Dependence of the mean nearest-neighbour distance of Al2AgAu (P-1) on share of Ag replaced by Pt

We sought the share of Ag replaced by Pt at which the mean nearest-neighbour distance of Al2AgAu (P-1) reaches 2.63 Å within 0.01 Å, using HSE06 calculations in the unnamed plane-wave code. Calculations are available only at the following settings: 0, 25, 50, 75 and 100 %.

The search started at 50 % with a result of 2.54 Å. The value falls short of the target. To establish the direction of change, a second calculation was performed at 100 %, yielding 2.52 Å. The previous change moved the value away from the target. A run on the opposite side, at 25 %, yields 2.59 Å. The value approached the target but did not reach it. A run further along, at 0 %, gives 2.63 Å. The result is within the tolerance, so no further runs were required.